## Step by step: setting the mean nearest-neighbour distance of BaTiO3 (R3m) with the biaxial strain in the (0001) plane

Here we search for the biaxial strain in the (0001) plane that gives BaTiO3 (R3m) a mean nearest-neighbour distance of 2.061 Å, to within 0.001 Å. The calculations are done with PBEsol, using Quantum ESPRESSO. The settings available to us are limited to -1, 0, +1 and +2 %, so the search has to stay within these values.

As a starting point we choose +2 %, and the calculation gives 2.052 Å. With 0 %, the next run gives 2.058 Å. We chose this setting because the first run, made at one end of the range, gave a value that was too low, which leaves only the settings on one side. A linear estimate from the last two runs puts the target at about -1.0 %. The nearest setting we can use is -1 %, which gives 2.062 Å. That result lies within the tolerance, and we can stop here. The search took three runs.

The following table gathers the runs we have just walked through, from first to last.

| strain (%) | mean nearest-neighbour distance (Å) |
|---|---|
| 2 | 2.052 |
| 0 | 2.058 |
| -1 | 2.062 |